# How the biaxial strain in the (001) plane sets the strain normal to the plane of B3AsN2 (I-4m2)

The aim here is to find the biaxial strain in the (001) plane at which B3AsN2 (I-4m2) has a strain normal to the plane of -0.869 %, give or take 0.080 %, using calculations with PBEsol in VASP. The choice is limited, as the calculations can be carried out only at -1.6, -0.8, +0.8 and +1.6 %.

A first calculation at -0.8 % comes out at 0.412 %.

So far the value is too high. Since a crystal that is stretched in a plane usually gets thinner across it, the next setting to try is +1.6 %, which gives -0.833 %.

The result is within the tolerance, so the search finishes after two runs.